Goal: among 9 films that contain cadmium, find one with an ionisation energy of 6.044 eV (tolerance 0.060 eV). Each candidate is calculated separately in the unnamed plane-wave code at the PBEsol level. Earlier calculations give the mean nearest-neighbour distance of each candidate:

```
candidate         crystal structure                    film  mean nearest-neighbour distance (Å)
Cd6TeS5(100)                     C2                   6.3 Å                                2.494
ZnCd2S3(100)                     C2                  18.0 Å                                2.381
In4CdSb4S(11-20)                R3m                   6.8 Å                                2.714
Cd5Te3Se2(100)                I-4m2                   6.7 Å                                2.671
ZnCdSe2(11-20)                  R3m                   6.2 Å                                2.449
Cd2Ge2BiAs3(110)                  –  8 Å, Bi at the surface                                2.503
SrZnCdAs2(11-20)               P3m1                   4.3 Å                                2.626
CdSnO3(11-20)                   R-3                  11.0 Å                                2.069
Cd4PbS5(010)                   C2/m                   7.8 Å                                2.545
```

For films that contain cadmium, earlier results link a larger mean nearest-neighbour distance with a lower ionisation energy in most cases. Candidates are picked with this in mind.

1. For ZnCdSe2(11-20), taken first, the ionisation energy is 5.655 eV.
2. To bring the value up, ZnCd2S3(100) is chosen (mean nearest-neighbour distance 2.381 Å, smaller). Result: 6.005 eV.

That matches. Search done after two runs.